We sought the biaxial strain in the (010) plane at which the mean nearest-neighbour distance of Zr2SiGeO8 (Pmmm) reaches 1.913 Å, within 0.001 Å, using rigid-ion Morse calculations in LAMMPS 22 Jul 2025. Runs can be performed at -1.5, -1, -0.5 and 0 %, and at no other setting.

A first calculation at 0 % yielded 1.923 Å. So far the result is too high. It is known that stretching a crystal usually moves its atoms apart. The search therefore moves to -1 %. There the value is 1.913 Å. This meets the tolerance. In total, the search required two runs.